Among 10 crystals of space group R3m, we seek a crystal whose effective hole mass equals 0.24 mₑ to within 0.02 mₑ. Candidates are calculated one after the other with r2SCAN, using VASP 6.6.1. The geometries on which these values rest were obtained by relaxation with PBE+D3(BJ).

Values of the minimum direct gap are available for every candidate from prior calculations. They are given in the table.

| candidate | minimum direct gap (eV) |
|---|---|
| WSeS | 1.936 |
| Ga4TeSe2S | 0.954 |
| Bi2TeSeS | 0.378 |
| GaInSe2 | 0.748 |
| SbAsTe2S | 0.401 |
| SbAsSe3 | 0.373 |
| LaYGeI2 | 0.672 |
| Ga4Se3S | 1.378 |
| MoSeS | 1.773 |
| AlSbTeSe2 | 0.562 |

Earlier results for crystals of space group R3m show that those with a larger minimum direct gap mostly have a larger effective hole mass. This guides the choice of the next candidate. Starting with MoSeS, one obtains 0.73 mₑ. Being above the target, the result points to a crystal with a smaller minimum direct gap. For SbAsTe2S, with 0.401 eV, the calculation gives 0.23 mₑ. Since this crystal matches the target of 0.24 mₑ, the search concludes with it.